The aim is to find the pressure at which Zr3HfO8 (P4/mmm) has a lattice parameter a of 3.5675 Å, to within 0.0020 Å. Each run uses PBEsol in VASP 6.6.1. The accessible settings are limited to 0, 2.5, 5 and 7.5 GPa.

A first calculation at 5 GPa yields 3.5524 Å. The value so far is too low. Since pressure usually shortens the lattice parameters, the next setting is 0 GPa. It gives 3.5745 Å. A straight line through the last two runs reaches the target at about 1.6 GPa. The nearest available setting is 2.5 GPa, which gives 3.5633 Å. No available setting reaches the target of 3.5675 Å within the tolerance. It lies between the results for the neighbouring settings 0 GPa and 2.5 GPa. The closer of these is 2.5 GPa, which gives 3.5633 Å. By linear interpolation, the target would be reached at about 1.6 GPa.

For reference, the runs are tabulated below in the sequence in which they were carried out.

| pressure (GPa) | a (Å) |
|---|---|
| 5 | 3.5524 |
| 0 | 3.5745 |
| 2.5 | 3.5633 |